Which of the crystals that contain tin has the wanted effective hole mass

Search among 12 crystals that contain tin for an effective hole mass of 1.382 mₑ, tolerance 0.060 mₑ. Each candidate run separately with rSCAN in VASP. Note on geometry. Relaxed earlier with PBEsol, a different method. The table lists the band gap for each candidate. These values come from earlier calculations.

\begin{tabular}{lrr}
\hline
candidate & structure & band gap (eV) \\
\hline
SiSn & R3m & 0.68 \\
Ti2SnPb3O9 & P4mm & 1.98 \\
Ba2ZrSnO6 & P4/mmm & 2.88 \\
ZrHfSn2O8 & P-1 & 3.27 \\
HfSnO4 & Cmmm & 3.01 \\
ZrTiSn2O6 & P4mm & 1.81 \\
Si2GeSnO8 & Cmm2 & 3.16 \\
HfSnPb3O7 & I4mm & 2.43 \\
ZrHfSnPb3O9 & Pm & 3.21 \\
SiSn3O8 & Immm & 2.08 \\
TiSnPb2O6 & P4/mmm & 2.16 \\
Ge2SnTe2Se & P3m1 & 0.44 \\
\hline
\end{tabular}

Earlier results on crystals that contain tin: band gap and effective hole mass mostly rise together. A larger band gap usually means a larger effective hole mass. This guides which candidate to try.

Started with Ba2ZrSnO6. Got 1.264 mₑ.

This is below the target, so a crystal with a larger band gap is next: Si2GeSnO8, with 3.16 eV. It gives 1.415 mₑ.

The crystal we looked for is found. The search ends.